Aim: find the pressure at which Ti2CO2 (I-4m2) has a band gap of 1.62 eV, within 0.02 eV, using HSE06 in VASP. Before these calculations, the crystal structures had been relaxed with PBEsol. Calculations can be done at 0, 3, 6, 9 and 12 GPa and at no other settings.

At 0 GPa, the first run gives 1.87 eV. Because the first run already sits at the end of the available range and its result is too high, the search continues on the one remaining side with 3 GPa, which yields 1.73 eV. A straight line through the two latest runs hits the target at about 5.4 GPa. At 6 GPa, the nearest available setting, the result is 1.63 eV. The result is within tolerance, which ends the search after three runs.